Calculations with PET-OMAD-S in UPET determine which biaxial strain in the (0001) plane brings the density of KNbSe2 (P6_3/mmc) to 5.59 g/cm³, within 0.01 g/cm³. The available settings are restricted to -3, -2, -1 and 0 %.

Run 1 is made at 0 %. Result: 5.43 g/cm³. With the result too low, the search turns to the side indicated by physics: stretching a crystal usually lowers its density. Accordingly, -2 % is run next and returns 5.59 g/cm³. That lies within the tolerance, so no further run is needed. Total: two runs.